Locating the biaxial strain in the (010) plane at which SiGeP2O (P2_1) attains a target density

The question addressed is which biaxial strain in the (010) plane brings the density of SiGeP2O (P2_1) to 3.178 g/cm³, within 0.004 g/cm³. Answers are obtained from PBEsol calculations carried out in VASP 6.6.1. Within this study, a crystal can be evaluated at 0, +0.5, +1 and +1.5 % only.

The first run, at 0 %, gives 3.205 g/cm³. So far the value is too high. It is known that stretching a crystal usually lowers its density. The search therefore moves to +0.5 %, and the result is 3.175 g/cm³. The result lies within the tolerance, so the search is concluded.